### Tuning the volume per atom of GaGe2SbTe5 (P3m1) by biaxial strain in the (0001) plane

For GaGe2SbTe5 (P3m1), the biaxial strain in the (0001) plane is sought at which the volume per atom equals 28.024 Å³ within a tolerance of 0.020 Å³. The volume per atom is calculated with rev-vdW-DF2 using VASP. Calculations are available only at -1.5, -1, -0.5 and 0 %.

The search begins at -1 %, where the result is 28.147 Å³. The value obtained so far is too high. Since stretching a crystal usually gives it more volume, the next setting is -1.5 %, which gives 28.038 Å³. With this result inside the tolerance, the search is complete after two runs.